**Finding the thickness of a film with (10-10) faces that gives GaN (wurtzite) a chosen mean nearest-neighbour distance**

Using MACE-MPA-0 in MACE 0.3.16, we look for the thickness of a film with (10-10) faces that brings the mean nearest-neighbour distance of GaN (wurtzite) to 1.8873 Å, within 0.0030 Å. Calculations are available at 5.6, 8.4, 11.2 and 13.9 Å and at no other settings.

A first calculation at 11.2 Å yields 1.9067 Å.

The value is above the target. With only one run, the direction is not yet known, so we try 8.4 Å next, which gives 1.8885 Å.

With this result close enough to 1.8873 Å, the search ends after two runs.